Among 10 films that contain oxygen, the aim is one with an electron affinity of 2.24 eV, within 0.20 eV. Candidates are calculated one after another with r2SCAN in the unnamed plane-wave code. The band gap for each candidate, from earlier calculations:

```
candidate       crystal structure    film  band gap (eV)
ThSO(100)                  P4/nmm   5.9 Å           2.90
ThSiO4(100)              I4_1/amd  10.7 Å           4.92
CdSn2O3(100)                 C2/m  13.7 Å           1.43
Bi2SO2(100)                  Pnnm   3.8 Å           2.01
Al3GaO6(11-20)                R-3   4.9 Å           4.11
PbO2(100)                    Pbcn  10.1 Å           0.47
NaBiO3(11-20)                 R-3   5.6 Å           1.44
LiSiNO(100)                Pca2_1  10.5 Å           4.14
HgSO4(100)                 Pmn2_1   9.8 Å           1.84
CoAgO2(11-20)            P6_3/mmc   7.1 Å           0.27
```

The choice of candidates rests on earlier results for films that contain oxygen: those with a larger band gap mostly have a smaller electron affinity.

The search begins with HgSO4(100), whose electron affinity is 6.01 eV.

That is too high, so the next candidate has a larger band gap: ThSiO4(100), at 4.92 eV. It gives 2.22 eV.

ThSiO4(100) gives 2.22 eV, which meets the target. The search took two runs.